Target: a lattice parameter b of 13.4643 Å for In8Se5S3 (single layer), within 0.0400 Å, reached by adjusting the share of In replaced by Ga. Each run is a PBE calculation in GPAW. Runs are restricted to the settings 0, 25, 50, 87.5 and 100 %.

A first run at 0 % gives 13.8727 Å. An extreme setting was used first and produced a result above the target. Only one side of the range is left to search. 25 % gave 13.6743 Å. A straight line through the last two runs reaches the target at about 51 %. The nearest available setting, 50 %, gives 13.4436 Å. With 13.4436 Å at 50 %, the target of 13.4643 Å is reached. Total: three runs.